Search for a target bulk modulus among crystals that contain molybdenum

Calculations with PET-MAD-S 1.6 in UPET, carried out for one candidate at a time, are used to find which of 9 crystals that contain molybdenum has a bulk modulus of 199 GPa within 4 GPa. Each candidate's volume per atom has been determined in earlier calculations. The values are as follows.

```
candidate,structure,volume per atom (Å³)
Nb2MoN3,Cmcm,10.495
CrWMoO9,P2/m,14.172
TaNbMo2,Heusler,16.806
Ta2Mo5,I4/mmm,16.311
HfMoAs4,Cm,18.559
VWMoSi6,Fmm2,13.003
IrMoO5,Pmma,11.514
WMo,CsCl type,15.906
HfMoO5,Cm,14.364
```

In earlier work on crystals that contain molybdenum, crystals with a larger volume per atom were mostly found to have a lower bulk modulus. The search uses this tendency to select candidates.

Calculated first, HfMoAs4 has a bulk modulus of 106 GPa. This is too low, so a crystal with a smaller volume per atom is taken next: CrWMoO9, whose volume per atom is 14.172 Å³. It gives 170 GPa. Following a straight line through the two most recent results leads to a volume per atom near 12.184 Å³. The next candidate is therefore IrMoO5, at 11.514 Å³, giving 210 GPa. Joining the two latest results by a straight line gives a volume per atom of roughly 12.245 Å³ for the target. Among those left, VWMoSi6 (13.003 Å³) is nearest, and its result is 191 GPa. The search ended without a match. The results so far and the rule that guided the search place the wanted crystal at a volume per atom between 11.514 Å³ and 13.003 Å³, but none of the untried candidates lies in that range. The closest result was that of VWMoSi6, at 191 GPa.